# Co2Sb (P4/nmm): setting the density of states near the Fermi level by thickness of a film with (100) faces

The question is which thickness of a film with (100) faces brings the density of states near the Fermi level of Co2Sb (P4/nmm) to 1.26 states/eV per atom, within 0.01 states/eV per atom. Calculations with PBEsol in GPAW 26.7.0 answer it. Runs are possible only at 3.7, 5.6, 7.4 and 9.3 Å.

The search starts at 3.7 Å. The result is 1.10 states/eV per atom.

The first setting lay at the edge of the range. The resulting value was too low. The search could only continue in one direction. It continued with 7.4 Å. The value there is 1.29 states/eV per atom.

One result is above the target, the other below: at 3.7 Å and 7.4 Å. The next run, at 5.6 Å, lies between them. It yields 1.26 states/eV per atom.

The value falls inside the tolerance. The search took three runs in all.